This section determines the biaxial strain in the (010) plane at which Ga2O3 (C2/m) has a minimum direct gap of 2.41 eV, within 0.01 eV, using PBE in CP2K. All calculations use structures relaxed beforehand with PBEsol. At present, runs can be set up at -3, -2, -1 and 0 % only.

The search begins at -1 %, which gives 2.34 eV. The result falls short of the target. To find which way to move, a second run is made at 0 %, with 2.27 eV. The last two runs, joined by a straight line, point to about -2.0 %. Taking the nearest setting, -2 %, gives 2.40 eV. Since the result falls within the tolerance of the target, the search ends.